### Matching a target elastic constant C13 within crystals of three elements

Using PBEsol in Quantum ESPRESSO, candidates among 10 crystals of three elements are calculated one by one until one has an elastic constant C13 within 5.00 GPa of 23.92 GPa. For each candidate, earlier calculations provide the volume per atom:

| candidate | structure | volume per atom (Å³) |
|---|---|---|
| GaBAs2 | I-42d | 17.6 |
| Sr4Sb2O | I4/mmm | 29.6 |
| AlInP2 | P3m1 | 22.8 |
| GaInN2 | P-4m2 | 13.3 |
| Na2HgO2 | I4/mmm | 15.4 |
| VW3N4 | P-6m2 | 9.7 |
| HfMoSi | P3m1 | 17.3 |
| Nb2PbO6 | P-31m | 14.3 |
| ZrVC2 | P4/mmm | 10.8 |
| YAlN2 | P-4m2 | 13.9 |

Guide for the choice: in earlier results for crystals of three elements, the elastic constant C13 is mostly lower where the volume per atom is larger. First comes AlInP2. Its elastic constant C13 is 40.84 GPa. That is too high, so a crystal with a larger volume per atom comes next: Sr4Sb2O, with a volume per atom of 29.6 Å³. It gives 23.93 GPa. The calculation for Sr4Sb2O gives 23.93 GPa, which meets the target. In total, two runs were made.